# Target band gap within crystals that contain silver

This search goes through 13 crystals that contain silver looking for a band gap of 2.3 eV (tolerance 0.1 eV). Each candidate is calculated on its own, using HSE06 in the unnamed code. Before these calculations, all structures had been relaxed with PBEsol.

We already have the mean atomic mass for all candidates, listed here:

| candidate | structure | mean atomic mass (u) |
|---|---|---|
| AgBiO2 | R-3m | 87 |
| VAg4 | C2/m | 96 |
| TlAgTe | Pnma | 147 |
| Li2CuAgS2 | P-4m2 | 42 |
| Li4AgF5 | I4/mmm | 23 |
| Ag3Au | Pmm2 | 130 |
| AgO | P4_2/mmc | 62 |
| LiTa2AgO6 | R32 | 57 |
| CoAgO2 | R-3m | 50 |
| Li3Ag5O4 | C2/m | 52 |
| AlCu2Ag | P4mm | 65 |
| AgAuO | Cmme | 107 |
| In2CuAgS4 | I-4 | 66 |

Earlier results for crystals that contain silver show that those with a higher mean atomic mass mostly have a smaller band gap, which helps pick the next candidate.

Starting with AgBiO2: 1.8 eV. That falls short. Trying a lower mean atomic mass with In2CuAgS4 (66 u) gives 1.2 eV. Not what the rule of thumb predicted: In2CuAgS4 is further off. Mean atomic mass isn't everything here. On to the next. Next, with a lower mean atomic mass: Li4AgF5 (23 u), giving 2.3 eV. This is the crystal we were looking for, found after three runs.